## Choosing one of the crystals of two elements by its maximum zone-centre phonon frequency without LO shift

The question here was which of the 9 crystals of two elements reaches a maximum zone-centre phonon frequency without LO shift of 126.15 cm⁻¹ to within 10.00 cm⁻¹. I used PET-MAD-S 1.6 in UPET and calculated the candidates one after the other.

For each candidate, the mean nearest-neighbour distance is known from earlier calculations, as shown in the following table.

```
candidate	structure	mean nearest-neighbour distance (Å)
Nb2S5	Cmmm	2.380
TaAl3	I4/mmm	2.715
Au7Sn	Fm-3m	2.964
Ru2Pb3	P-4c2	2.687
Ag3Pt	Pmmm	2.839
Si5Ge	P3m1	2.361
SnC	zinc blende	2.187
AlPt7	Fm-3m	2.773
Al3Cd	P-6m2	2.843
```

I chose the next candidate based on earlier results for crystals of two elements, where a larger mean nearest-neighbour distance usually comes with a lower maximum zone-centre phonon frequency without LO shift.

1. My first calculation was for Nb2S5, with a result of 385.75 cm⁻¹.
2. This was too high, so I chose a crystal with a larger mean nearest-neighbour distance next: Al3Cd, whose mean nearest-neighbour distance is 2.843 Å. It gave 308.61 cm⁻¹.
3. The value was too high. I therefore picked Au7Sn, with a larger mean nearest-neighbour distance of 2.964 Å, and got 127.95 cm⁻¹.

This crystal matches the target of 126.15 cm⁻¹ within the tolerance, which ended my search.